Among 9 crystals of space group P4/mmm, a crystal with a longitudinal speed of sound of 4.00 km/s (tolerance 0.10 km/s) was sought. Each candidate was calculated in turn with PBEsol in GPAW 26.7.0.

The mean nearest-neighbour distance of each candidate was already known from earlier calculations and is listed below.

| candidate | mean nearest-neighbour distance (Å) |
|---|---|
| ZnRu2Si | 2.519 |
| Zr3HfN4 | 2.256 |
| SrLi4Se2I2 | 2.687 |
| TaMo7 | 2.719 |
| TaPd | 2.786 |
| LuIn2Si | 2.972 |
| ScAlAs2 | 2.661 |
| PbSnS2 | 2.909 |
| SrPbO2 | 2.564 |

The candidates were ordered using a trend found in earlier results for crystals of space group P4/mmm: those with a larger mean nearest-neighbour distance mostly had a lower longitudinal speed of sound.

A first calculation for ZnRu2Si returned 6.28 km/s. With the result too high, the search moved to a larger mean nearest-neighbour distance: PbSnS2 (2.909 Å), which gave 3.99 km/s. This crystal satisfied the criterion, and the search was closed.